Selecting a crystal by band gap from a set of films with (001) faces that contain oxygen

We want to find, among 11 films with (001) faces that contain oxygen, a crystal with a band gap of 5.3 eV, allowing 0.2 eV either way. The band gap is calculated one candidate after another with PBEsol in VASP 6.6.1.

We start from what earlier calculations have already established, namely the mean nearest-neighbour distance of each candidate, given in the table that follows.

\begin{tabular}{lrrr}
\hline
candidate & crystal structure & film & mean nearest-neighbour distance (Å) \\
\hline
CaMgCuO3(001) & – & 12 Å, Mg at the surface & 2.01 \\
BaSrVO4(001) & – & 13 Å, Ba at the surface & 2.11 \\
MgGeO3(001) & C2/c & 10.2 Å & 1.79 \\
Al2Ga2SiO8(001) & C2/m & 7.4 Å & 1.80 \\
TiO2(001) & rutile & 5.9 Å & 1.79 \\
BeO(001) & P4\_2/mnm & 9.4 Å & 1.59 \\
MnO(001) & rock salt & 4.3 Å & 2.17 \\
Na2SO4(001) & Fddd & 6.2 Å & 1.73 \\
TeO2(001) & P4\_32\_12 & 9.3 Å & 1.89 \\
Al2Si2O7(001) & – & 9 Å, Al at the surface & 1.64 \\
PbGeO3(001) & C2/m & 13.4 Å & 1.95 \\
\hline
\end{tabular}

For films with (001) faces that contain oxygen, earlier results indicate that mean nearest-neighbour distance and band gap mostly run against each other. A larger mean nearest-neighbour distance tends to mean a smaller value of band gap, and we let this steer the search. We start with Al2Ga2SiO8(001), for which the calculation gives 1.7 eV. The value lies below the target, so the next candidate should have a smaller mean nearest-neighbour distance. We take BeO(001), with 1.59 Å, and obtain 5.4 eV. This is the crystal we were looking for, and it took two runs to find it.